Using FLEUR MaX-R8.1 and PBEsol, we sought the biaxial strain in its plane at which the minimum direct gap of ZrBrN (single layer) comes to 1.99 eV, with a tolerance of 0.01 eV. Runs are available only at -2, -1, 0, +1 and +2 %.

At +1 %, the starting value is 1.93 eV.

Since the value is too low and one run leaves the direction open, we test −1 % and get 2.06 eV.

From a straight line through the last two runs, the estimate is +0.1 %. The run at 0 %, nearest to it, gives 1.99 eV.

The target, 1.99 eV, is met within tolerance, and the search ends.